**Target effective electron mass within crystals of space group Cm**

Which of 11 crystals of space group Cm has an effective electron mass of 0.119 mₑ, within 0.020 mₑ? The effective electron mass is calculated with PBEsol in VASP, one candidate at a time.

The minimum direct gap of each candidate, known from earlier calculations:

| candidate | minimum direct gap (eV) |
|---|---|
| AlInO3 | 2.095 |
| Hf2GeSnO8 | 2.795 |
| YScAl4N6 | 2.693 |
| Li4SiGeO6 | 4.464 |
| Mg3Zn5O8 | 1.445 |
| Be3Cd4Te6Se | 1.223 |
| LuAl2InO6 | 3.193 |
| Al3In2Sb2As3 | 0.570 |
| Mg3Cd3Te5Se | 1.155 |
| Mg4TeSeS2 | 1.909 |
| Si3GeC4 | 2.683 |

Earlier results show a pattern for crystals of space group Cm. Those with a larger minimum direct gap mostly also have a larger effective electron mass, which guides the next pick.

For AlInO3, the first candidate, the result is 0.256 mₑ. Above the target. A smaller minimum direct gap is tried with Mg3Zn5O8 (1.445 eV), which gives 0.224 mₑ. The result exceeds the target, so the search moves to a smaller minimum direct gap: Mg3Cd3Te5Se (1.155 eV) yields 0.126 mₑ. This is the crystal that was sought, and the search ends.